Band gap of Si3SnO8 (C2) as a function of pressure

The question addressed here is at which pressure the band gap of Si3SnO8 (C2) comes to 3.21 eV within 0.01 eV. Calculations with LDA in GPAW provide the answer. The geometries used here come from an earlier relaxation with PBEsol. Calculations are available only at the settings 0, 3, 6 and 9 GPa.

A first calculation at 0 GPa yields 3.42 eV.

The value from the first run, made at the end of the available range, is too high. The search accordingly moves to the settings that remain on one side, beginning with 6 GPa, which gives 3.21 eV.

This value lies within the tolerance of the target, so the search stops here.